What we set out to find was the pressure that brought the lattice parameter b of PbO (Pbcm) to 5.359 Å within 0.010 Å, using rev-vdW-DF2 calculations in VASP. Only the settings 0, 1, 2, 3 and 4 GPa are admissible for the calculations.

We started at 0 GPa and got 5.531 Å. Since pressure usually shortens the lattice parameters, and our value was too high, we went to 2 GPa next. It came out at 5.354 Å. That fell inside the tolerance, and we were done after two runs.